## Crystals of space group Cmmm selected by their volume per atom

One by one, 11 crystals of space group Cmmm are calculated with PET-MAD-S 1.6 in UPET 0.3.1, with the goal of finding a volume per atom of 24.598 Å³ within 0.700 Å³.

The known mean atomic mass of each candidate is shown below.

| candidate | mean atomic mass (u) |
|---|---|
| Ti3TaW4 | 132.5 |
| ZrTiSi2 | 48.8 |
| Mg3ZnTe4 | 81.1 |
| NaAsF4 | 29.0 |
| HfTiN | 80.1 |
| TiSO4 | 24.0 |
| CsScI4 | 114.2 |
| SnPb7Se4S4 | 125.8 |
| ZrTiN2 | 41.8 |
| CuGe3Te4 | 99.0 |
| CuSbF4 | 43.5 |

Within crystals of space group Cmmm, earlier results link a higher mean atomic mass to a larger volume per atom in most cases, which offers a guide for the search. The search starts with TiSO4, whose volume per atom is found to be 10.018 Å³. That falls short of the target, which points to a higher mean atomic mass. The next candidate is HfTiN (80.1 u), and it yields 13.798 Å³. As the value is too low, the next candidate should have a higher mean atomic mass. For CsScI4, with 114.2 u, the calculation gives 49.967 Å³. Drawing a straight line through the two most recent results, the target corresponds to a mean atomic mass of roughly 90.3 u. Of the candidates left, CuGe3Te4 (99.0 u) is nearest, and its result is 24.812 Å³. This crystal is therefore the one being looked for, and the search stops.